**Matching a required formation energy within a set of crystals of four elements**

The objective was a formation energy of -1.45 eV/atom, within 0.04 eV/atom, from one of 10 crystals of four elements. Candidates were calculated one after another in SIESTA with PBE+D3.

The table below records the mean nearest-neighbour distance of each candidate, as obtained in earlier calculations.

```
candidate    structure  mean nearest-neighbour distance (Å)
Al3SbAsP          Imm2                                2.486
In6Sb2As3P        P31m                                2.665
Cs5Rb6NaO12       Pmm2                                2.181
KNaH2O2             Pm                                1.468
Mg3SiSn2N6        P31m                                1.926
NaAgBrCl           R3m                                2.835
In4SbAsP2           Cm                                2.626
InBi2SbTe6          Pm                                3.063
AlBPN            P-6m2                                1.841
AlGaIn2P4           Cm                                2.426
```

The candidates were ordered using a trend found in earlier results for crystals of four elements: those with a larger mean nearest-neighbour distance mostly had a higher formation energy.

The initial candidate, NaAgBrCl, yielded a formation energy of -1.24 eV/atom.

With the result too high, the search moved to a smaller mean nearest-neighbour distance: In4SbAsP2 (2.626 Å), which gave -0.19 eV/atom.

Against expectation from the mean nearest-neighbour distance, the result for In4SbAsP2 moved away from the target. The search was continued. Since the value exceeded the target, KNaH2O2 was chosen for its smaller mean nearest-neighbour distance of 1.468 Å. The result was -1.42 eV/atom.

The requirement was met, and no further crystals were examined.